Aim: the biaxial strain in the (100) plane that brings the in-plane stress of Mg2SiSnN4 (I-4) to 5.7 GPa, within 0.7 GPa. Method: PBEsol in VASP 6.6.1. My calculations are restricted to the settings -3, -1.5, +1.5 and +3 %, so I cannot evaluate any value in between.

Run 1 is at +1.5 %. It gives 3.0 GPa.

The result so far is too low. Since more stretching needs more tensile stress, I move to +3 %, which gives 5.7 GPa. With this the target is met, and I close the search after two runs.